**Determination of the pressure that gives YC2 (I4/mmm) the required lattice parameter a**

The aim is to find the pressure at which the lattice parameter a of YC2 (I4/mmm) reaches 3.68 Å, within 0.01 Å. This is determined by calculations with r2SCAN in the unnamed plane-wave code. Calculations are available only at the following settings: 0, 3, 6 and 12 GPa.

The search begins at 12 GPa, where the result is 3.55 Å. At this stage the result is too low. It is known that pressure usually shortens the lattice parameters. The search therefore moves to 6 GPa, where the calculated value is 3.61 Å. A linear estimate based on the last two results places the target near −1.0 GPa. The run is made at the closest available setting, 0 GPa, and yields 3.68 Å. The result matches the target within the tolerance, and the workflow stops after three runs.